## Finding the biaxial strain in the (001) plane at which In4As3P (Pmm2) reaches a target density

At what biaxial strain in the (001) plane does In4As3P (Pmm2) reach a density of 5.288 g/cm³, within 0.010 g/cm³? Calculations with PBEsol in VASP 6.6.1 can answer that, as follows. The set of settings is fixed at -2.4, -1.2, 0, +1.2 and +2.4 %, and runs outside that set are not possible.

I started at -1.2 %, which gives 5.451 g/cm³. Here it helps to recall that stretching a crystal usually lowers its density. The value is currently too high, so the next run uses +1.2 % and gives 5.342 g/cm³.

Fitting a straight line to the last two runs gives roughly +2.4 %. Taking the nearest available setting, +2.4 %, the result is 5.292 g/cm³. That counts as a match for the target, and the search is finished after three runs.